Among 11 crystals that contain antimony, which one reaches an effective hole mass of 0.526 mₑ within 0.040 mₑ? The effective hole mass is calculated for a single candidate at a time, using LDA in SIESTA. All structures used here had first been relaxed with rev-vdW-DF2.

The following table summarises what earlier calculations tell us about the minimum direct gap of each candidate.

| candidate | structure | minimum direct gap (eV) |
|---|---|---|
| AlB3SbN3 | Imm2 | 1.727 |
| ScGe2SbTe5 | P3m1 | 0.398 |
| ScGe2SbS5 | P3m1 | 0.829 |
| ScGe2SbSe5 | P3m1 | 0.700 |
| BSbN2 | P-3m1 | 2.201 |
| B5SbN6 | Cm | 3.177 |
| Sc2GeSb2Te7 | P3m1 | 0.518 |
| B2SbN3 | C2/m | 0.570 |
| GeBiSbSe4 | R3m | 0.408 |
| B6SbN5 | R32 | 0.787 |
| GeBiSbTe4 | R3m | 0.384 |

Within crystals that contain antimony, earlier results show the minimum direct gaps and effective hole masses mostly rising together, with a larger minimum direct gap usually meaning a larger effective hole mass. This is what guides our choice. For the first candidate, GeBiSbTe4, the calculation gives 0.059 mₑ. Since this falls short, the next candidate should have a larger minimum direct gap. We take AlB3SbN3, with 1.727 eV, and get 0.504 mₑ. This is the crystal we were looking for, and the search ends here.